Finding the right biaxial strain in the (001) plane for a chosen density in Al2In5N7 (C2)

We look for the biaxial strain in the (001) plane that gives Al2In5N7 (C2) a density of 6.263 g/cm³, within 0.010 g/cm³. Each run is a PBEsol calculation in VASP 6.6.1. Runs were possible at a fixed set of settings only. These were -1.6, -0.8, 0, +0.8 and +1.6 %.

At 0 %, the calculation gives 6.218 g/cm³. The current value is too low. Here the physics helps, since stretching a crystal usually lowers its density. The next setting is therefore −0.8 %. It gives 6.267 g/cm³. The target is reached, and the search ends after two runs. Between the runs, interpolation places the exact target of 6.263 g/cm³ at around −0.735 %.